At which strain along [010] under uniaxial stress does the mean nearest-neighbour distance of MgZnO2 (C2/m) equal 2.1324 Å, within 0.0010 Å? The question is answered by MACE-MPA-0 calculations in MACE. The setting can take only the values 0, +1, +2 and +3 %, and no others are available for calculation.

The first run, at 0 %, gives 2.1375 Å.

At the limit of the range the value obtained was higher than required. The search therefore moves inward to +2 %, for which the calculation gives 2.1233 Å.

A linear estimate from the last two runs places the target near +0.7 %. The closest available setting is +1 %, which gives 2.1324 Å.

This result lies within the tolerance, and the search ended.